# Tuning the shear modulus of B2SbP (R3m) by biaxial strain in the (0001) plane

Runs with PBEsol in Quantum ESPRESSO determine at which biaxial strain in the (0001) plane the shear modulus of B2SbP (R3m) comes to 106.2 GPa, within 0.5 GPa. Runs are possible only at the following settings: 0, +1, +2 and +3 %.

The first run, at 0 %, gives 109.4 GPa.

The result of the first run, made at an end of the range, is too high. Only settings on one side are left, and +1 % comes next, giving 106.4 GPa. That is close enough to the target, so the search stops here.